This brief records a search among 10 crystals that contain silver for a density of 5.415 g/cm³ (tolerance 0.200 g/cm³). Each candidate is calculated in turn with Quantum ESPRESSO 7.5 at the PBE level. The mean atomic mass of each candidate is already known and is listed below.

| candidate | structure | mean atomic mass (u) |
|---|---|---|
| CoAg3 | P-6m2 | 95.6 |
| Ta2Ag | CdI2 type | 156.6 |
| AgPd | P4/mmm | 107.1 |
| Cs2AgPdF6 | Fm-3m | 59.4 |
| LaAgTeSe | P2_1/c | 113.3 |
| Cs2AgBiCl6 | Fm-3m | 79.5 |
| Ti2Ag | I4/mmm | 67.9 |
| BaAgRhAs2 | I-4m2 | 99.6 |
| CrAgS2 | R3m | 56.0 |
| LaMgAg2 | Heusler | 94.7 |

Earlier results for crystals that contain silver show that those with a higher mean atomic mass mostly also have a higher density. This relation guides the choice of the next candidate.

1. The first candidate is CoAg3, with a density of 9.790 g/cm³.
2. Since the value exceeds the target, the next candidate has a lower mean atomic mass. This is CrAgS2 (56.0 u), which yields 5.021 g/cm³.
3. A straight line through the last two results puts the target at a mean atomic mass of about 59.3 u. Of the remaining candidates, Cs2AgPdF6 comes closest (59.4 u), and it gives 5.429 g/cm³.

This candidate satisfies the target within the tolerance, which completes the search after three runs.